# HgSiN2 (P3m1): search over pressure for a target lattice parameter c

Goal: a lattice parameter c of 5.8892 Å (within 0.0030 Å) for HgSiN2 (P3m1), to be reached by adjusting the pressure. All runs used PET-MAD-S 1.6 in UPET 0.3.1. Settings available for the runs: 0, 2.5, 5, 7.5 and 10 GPa. Nothing in between could be run.

First run at 0 GPa: 5.9510 Å. Result too high. Because pressure usually shortens the lattice parameters, the search moved to 2.5 GPa, which returned 5.9338 Å. From a straight line through the last two points, the target lay at about 9.0 GPa. At 10 GPa, the nearest available setting, the result was 5.8895 Å. The search ended here, since the result was inside the tolerance. Total: three runs.